In this example, the question is at which strain along [0001] under uniaxial stress the mean nearest-neighbour distance of Al5GaN6 (P3m1) reaches 1.903 Å, within 0.001 Å. To answer it, we run calculations with PBEsol in Quantum ESPRESSO. You cannot pick any value you like here. Runs are possible at -1.2, 0, +1.2 and +2.4 %, and at no other settings.

At 0 %, the first run comes out at 1.900 Å. So far the value is too low. Since stretching a crystal usually moves its atoms apart, the next setting should lie on the side this points to, so we try +2.4 %. It gives 1.906 Å. Next, we draw a straight line through the last two points. It meets the target near +1.2 %, so we run at +1.2 %, the closest setting, and get 1.903 Å. Since this lies within the tolerance, no further runs are needed.